Search among 10 crystals of space group I-42m for a lattice parameter a of 5.3023 Å, within 0.0600 Å. Each lattice parameter a is calculated separately, with PBE in ABINIT. For each candidate the mean atomic mass is available in advance:

\begin{tabular}{lr}
\hline
candidate & mean atomic mass (u) \\
\hline
TiAl2PbO6 & 40.5 \\
SrTi2PbO6 & 48.7 \\
ZnIn2Se4 & 87.3 \\
Zr3HfO8 & 48.3 \\
CaTiAl2O6 & 23.8 \\
Zr2HfTiSe8 & 86.7 \\
ZrHf2SnO8 & 57.9 \\
Zr2HfTiO8 & 44.7 \\
Zr2HfTiS8 & 55.4 \\
InTl2SbS4 & 96.7 \\
\hline
\end{tabular}

In crystals of space group I-42m, the lattice parameter a is mostly larger where the mean atomic mass is higher. Earlier results show this, and we use it to choose.

Start with SrTi2PbO6. Result: 5.5787 Å. The last result is too high. So a crystal with a lower mean atomic mass is next: TiAl2PbO6, with 40.5 u. It gives 5.3087 Å. The result is within the tolerance. The search ends with this crystal.